The aim is to find the biaxial strain in the (0001) plane that gives Mo2Se3S (P-6m2) a density of 6.488 g/cm³, to within 0.020 g/cm³. Runs with PET-MAD-S 1.6+D3(BJ) in UPET settle the question. Runs are available only at the following settings: -1.5, -0.75, 0, +0.75 and +1.5 %.

The search starts at 0 %, which gives 6.397 g/cm³. So far the result is too low. It is known that stretching a crystal usually lowers its density, which points the search toward -1.5 %. That run gives 6.567 g/cm³.

Drawing a straight line through the last two results puts the target near -0.80 %. The closest setting on offer is -0.75 %, and it gives 6.480 g/cm³. This is close enough to 6.488 g/cm³, so no further runs are needed.